## Which of the crystals that contain titanium reaches a given maximum zone-centre phonon frequency without LO shift

The runs below search 10 crystals that contain titanium for one whose maximum zone-centre phonon frequency without LO shift is 285.4 cm⁻¹, allowing 10.0 cm⁻¹ either way. Each run covers one candidate and uses PET-OMat-S in UPET.

Each candidate's mean atomic mass was available from the start and is listed below.

| candidate | structure | mean atomic mass (u) |
|---|---|---|
| ZrTiMo2N4 | Pmm2 | 48 |
| Zr2Ti2Si5Ge3 | C2 | 53 |
| Zr4TiN5 | C2/m | 48 |
| Ti2VNiSi4 | Pm | 40 |
| ZrHfTi2Mo8 | P3m1 | 94 |
| TiNbSi2 | Immm | 49 |
| Ti2FeNiO6 | R3 | 31 |
| TiTaNb2Ru8 | R3m | 102 |
| HfTiGa4 | Pmmm | 84 |
| TiAl4Mo | Amm2 | 42 |

Within crystals that contain titanium, previous results show an opposite trend between the two properties: as the mean atomic mass increases, the maximum zone-centre phonon frequency without LO shift mostly decreases. The next candidate is chosen with this in mind.

The search begins with TiNbSi2, which gives 386.4 cm⁻¹. The last result is too high, so a crystal with a higher mean atomic mass is next: Zr2Ti2Si5Ge3, whose mean atomic mass is 53 u. It gives 357.9 cm⁻¹. That is above the target. The next candidate therefore has a higher mean atomic mass: HfTiGa4, at 84 u, which gives 253.5 cm⁻¹. The closest result in this search was 253.5 cm⁻¹, for HfTiGa4. According to the results and the rule used to choose candidates, the wanted crystal would need a mean atomic mass between 53 u and 84 u. Among the candidates not yet tried, none lies in that range, so the search closes without a match.